## Crystals with the wurtzite structure: a search on mean nearest-neighbour distance

There are 10 crystals with the wurtzite structure to choose from. We want one whose mean nearest-neighbour distance is 2.31 Å, to within 0.02 Å. The mean nearest-neighbour distance is calculated for each candidate in turn, with VASP at the PBEsol+U level.

For all candidates, the mean atomic mass is known in advance:

```
candidate  mean atomic mass (u)
CdS                          72
LiCl                         21
ZnO                          41
HgS                         116
AgCl                         72
MgS                          28
MgO                          20
CuCl                         49
AuCl                        116
CdO                          64
```

For crystals with the wurtzite structure, earlier results link mean atomic mass and mean nearest-neighbour distance. A higher mean atomic mass usually means a larger mean nearest-neighbour distance. The choice follows that link. For MgO, the first candidate, we get 1.97 Å. The result is below the target. The next candidate should have a higher mean atomic mass. We take AgCl, whose mean atomic mass is 72 u, and get 2.54 Å. A linear estimate from the last two points suggests a mean atomic mass near 51 u. The closest remaining crystal is CuCl, at 49 u. The result is 2.29 Å. This crystal meets the target of 2.31 Å within the tolerance. We stop here, after three runs.